## Finding a crystal with the required effective hole mass among crystals of space group Pmmm

Find which of 8 crystals of space group Pmmm has an effective hole mass within 0.1 mₑ of 2.4 mₑ. Each candidate is calculated in turn, using mBJ in VASP. All structures were first relaxed using r2SCAN. Earlier calculations give the band gap of each candidate, listed below.

| candidate | band gap (eV) |
|---|---|
| Si3SnO8 | 4.739 |
| HfTi2SiO8 | 2.489 |
| HfSiGe2O8 | 3.390 |
| ZrSiGeSnO8 | 2.706 |
| Zr3GeO8 | 2.805 |
| HfSi2GeO8 | 3.466 |
| Zr2HfSiO8 | 2.870 |
| HfSiSn2O8 | 3.201 |

Earlier results suggest that, for crystals of space group Pmmm, a larger band gap usually comes with a smaller effective hole mass, so we choose accordingly.

Starting with Zr2HfSiO8, the calculated effective hole mass is 3.2 mₑ.

The result is too high, so a crystal with a larger band gap comes next: HfSi2GeO8, with a band gap of 3.466 eV. It gives 2.4 mₑ.

We have found the crystal matching 2.4 mₑ, after two runs.